Our question concerns Mo2TeS3 (P3m1): what biaxial strain in the (0001) plane brings its volume per atom to 17.9 Å³, give or take 0.1 Å³? To find out, we run PBE+D3(BJ) calculations in VASP 6.6.1. For this task, the runs have been set up at -4.5, -3, -1.5 and 0 % and at no other settings.

The first calculation, at 0 %, yields 18.8 Å³. Our current result is too high, and we know that stretching a crystal usually gives it more volume. This tells us which side of the range to search, and the next run, with -1.5 %, gives 18.3 Å³. Fitting a straight line through the last two runs, we expect the target at about -2.7 %, so the next run is at -3 %, the nearest possible setting. It gives 17.9 Å³. This meets the target of 17.9 Å³ within the tolerance, and the search is complete.